**Finding the biaxial strain in the (001) plane that gives LiPd (CsCl type) a target density**

Which biaxial strain in the (001) plane brings the density of LiPd (CsCl type) to 7.337 g/cm³ within 0.007 g/cm³? PBEsol runs in GPAW decide it. Only -1, 0, +1 and +2 % are available as settings.

Start at 0 %, giving 7.305 g/cm³. Stretching a crystal usually lowers its density. With the value too low, this points to −1 %, which gives 7.339 g/cm³. This lies within tolerance. No further runs are needed.